**Which of the crystals that contain niobium has the wanted formation energy**

Our goal is a formation energy of -2.51 eV/atom, within 0.10 eV/atom, among 12 crystals that contain niobium. We run r2SCAN in the unnamed code on one candidate at a time.

We start from the mean nearest-neighbour distance of each candidate, which earlier calculations provide. The table shows the values.

| candidate | structure | mean nearest-neighbour distance (Å) |
|---|---|---|
| NbWMo2 | Cmmm | 2.7260 |
| NbVO4 | Cmmm | 1.9865 |
| HfTiNb3Ru5 | Pm | 2.6548 |
| NbVSiC | R3m | 2.2176 |
| NbPO5 | P4/nmm | 1.5940 |
| LaNbSi2O8 | I-4m2 | 1.7400 |
| Nb2MoO8 | Cmm2 | 1.8391 |
| NbAlRu2 | P4/mmm | 2.6577 |
| Zr3NbC4 | Pm-3m | 2.3241 |
| NbSi5C6 | P3m1 | 1.9074 |
| NbRh3 | Cu3Au type | 2.7337 |
| TaNb2WO8 | Cmm2 | 1.9980 |

We can use a trend from earlier results here. For crystals that contain niobium, those with a larger mean nearest-neighbour distance mostly also have a higher formation energy.

The search begins with NbRh3. Its formation energy is -0.58 eV/atom. To bring the result down, we choose TaNb2WO8, whose mean nearest-neighbour distance of 1.9980 Å is smaller. Its result is -2.58 eV/atom. This is the one we were looking for, found after two runs.